Finding the biaxial strain in the (001) plane at which BiSbTe2Se (Cm) reaches a target density

Calculations with PET-OMat-S+D3(BJ) in UPET 0.3.1 are used to find the biaxial strain in the (001) plane at which the density of BiSbTe2Se (Cm) equals 7.043 g/cm³ to within 0.020 g/cm³. Only the settings -3, -1.5, 0, +1.5 and +3 % were available for the runs.

The first run, at -1.5 %, gives 7.140 g/cm³. It is known that stretching a crystal usually lowers its density. With the present value too high, the next run therefore uses +1.5 %, which yields 6.936 g/cm³. A straight line through the last two runs reaches the target at about -0.1 %. The nearest available setting is 0 %, and it gives 7.041 g/cm³. This is within the tolerance, so the search ends here.